For Cd2TeSe (R3m), the question is which thickness of a film with (11-20) faces gives an electron affinity of 3.700 eV within 0.030 eV. It is answered with HSE06@PBE calculations, run in GPAW 26.7.0. Structural relaxation had been done earlier, with PBEsol. Calculations can be run only at the settings 4.5, 6.7, 8.9 and 11.1 Å, so the answer has to be taken from among these values.

Starting at 11.1 Å, the calculation gives 3.957 eV. The search began at the edge of the available settings, where the result came out too high. This leaves one direction open, and the run with 8.9 Å gives 3.845 eV. The value moved toward the target without reaching it. Going further, to 6.7 Å, gives 3.696 eV. The result lies within the tolerance, and the search stops here.